Matching a required density within a set of crystals that contain antimony

Search over 11 crystals that contain antimony for a density of 5.08 g/cm³, to within 0.20 g/cm³. Calculations: r2SCAN in the unnamed plane-wave code, one crystal at a time. The table gives the mean atomic mass of every candidate, already known before the search.

```
candidate     structure  mean atomic mass (u)
Al4Sb3As           Amm2                    69
GaIn2Sb3           Imm2                   111
In2SbAs             R3m                   107
GaIn4Sb2P3         Imm2                    87
Ga2In2Sb2AsP         Cm                    90
Hf2AlPt2Sb        I-42d                   149
Ga3InSbAs3           Cm                    84
Al2In3SbP4           Cm                    64
Zr2PdSb3          P-4m2                   109
AlSb              I-4m2                    74
YScSb            P4/nmm                    85
```

Within crystals that contain antimony, earlier results suggest that a higher mean atomic mass mostly means a higher density. Candidates picked with that in mind. Started with In2SbAs. Its density comes out at 5.56 g/cm³. Result above target. Next candidate GaIn4Sb2P3, whose mean atomic mass of 87 u is lower. It gives 5.12 g/cm³. Match found: this is the crystal that was looked for. Search closed.